We run UPET with PET-OMat-S on CaLi2SiO4 (P3_121) and change the strain along [0001] under uniaxial stress until the mean nearest-neighbour distance lands on 1.8180 Å, within 0.0004 Å. Here the calculations cover -1.2, 0, +1.2 and +2.4 % and no other settings.

The first run, at 0 %, gives 1.8143 Å.

Right now we are too low. Here the physics helps: stretching a crystal usually moves its atoms apart. That points us to +1.2 %, which gives 1.8169 Å.

That step goes the right way but not far enough, so we push on to +2.4 %, which gives 1.8190 Å.

We end up stuck between +1.2 % and +2.4 %. They are neighbours, and 1.8180 Å lies between their results, yet neither is within the tolerance. +2.4 % comes closest with 1.8190 Å. A straight line between the two puts the target at roughly +1.8 %.

Let's put every run in one table, in the order we made them.

| strain (%) | mean nearest-neighbour distance (Å) |
|---|---|
| 0 | 1.8143 |
| 1.2 | 1.8169 |
| 2.4 | 1.8190 |